### Mean nearest-neighbour distance of ZrHfTi2Si2Ge2 (Pm) tuned by biaxial strain in the (100) plane

Goal: a mean nearest-neighbour distance of 2.544 Å (within 0.003 Å) for ZrHfTi2Si2Ge2 (Pm), to be reached by adjusting the biaxial strain in the (100) plane. All runs used r2SCAN in VASP 6.6.1. Runs were possible only at -3, -2, -1 and 0 %.

Started at 0 %. Result: 2.576 Å. Since the value was too high and stretching a crystal usually moves its atoms apart, the setting was moved to -2 %. That run gave 2.542 Å. The result lay within the tolerance, so the search stopped there.